Target volume per atom: a search across crystals that contain oxygen

This section describes how I searched 11 crystals that contain oxygen for a volume per atom of 13.791 Å³ (within 0.200 Å³), computing the volume per atom for each candidate in turn with SevenNet-l3i5 in SevenNet.

The following table lists the mean atomic mass of each candidate, which was known before the search.

```
candidate       structure  mean atomic mass (u)
HfNbO4             P2_1/c                    56
HfSi2SnO8            Cmm2                    40
Al2PbO4              Ama2                    46
K3Ta2NbO9           P-3m1                    48
Ba3Mg2ZnB3O9F3         R3                    36
SrCaPb2O6           I-42m                    64
Zn2CdO3                C2                    49
Li2NbSbO6              R3                    32
Li2NbNi3O8         P6_3mc                    29
Y2SeO2             I4/mmm                    58
Al2SiO5              Pnma                    20
```

For crystals that contain oxygen, earlier calculations show that the volume per atom mostly rises with the mean atomic mass: a higher mean atomic mass usually comes with a larger volume per atom. This guided my choice.

Starting with K3Ta2NbO9, I obtain 13.181 Å³.

The value is below the target. Moving to a higher mean atomic mass, I calculated Zn2CdO3, whose mean atomic mass is 49 u, and found 13.792 Å³.

That is within the tolerance of the target, and I stopped the search at this crystal.